## Finding the biaxial strain in the (001) plane that gives ZnS (zinc blende) a chosen volume per atom

We seek the biaxial strain in the (001) plane at which ZnS (zinc blende) has a volume per atom of 19.47 Å³, within 0.03 Å³. The calculations use PBEsol in Quantum ESPRESSO. We can run the calculation at -1.2, 0, +1.2 and +2.4 %, and at no other setting.

We start at -1.2 %. The result is 18.97 Å³. The value so far is too low. We know that stretching a crystal usually gives it more volume. The next setting is therefore 0 %. It gives 19.15 Å³. A straight line through the last two runs reaches the target at about +2.1 %. The nearest available setting is +2.4 %. It gives 19.48 Å³. That lies within the tolerance. The search took three runs.